# Finding the pressure that gives TaNbO5 (Pm) a chosen minimum direct gap

Using HSE06@PBE in GPAW 26.7.0, we look for the pressure that brings the minimum direct gap of TaNbO5 (Pm) to 4.384 eV, with a tolerance of 0.020 eV. All calculations start from crystal structures relaxed with r2SCAN. The available settings are limited to 0, 1.5, 3, 4.5 and 6 GPa.

Our first try is at 1.5 GPa, which gives 4.321 eV. That is too low, and a single run doesn't tell us which way to go, so a second run is made at 3 GPa. It gives 4.381 eV. This is close enough to the target, and no further runs are needed.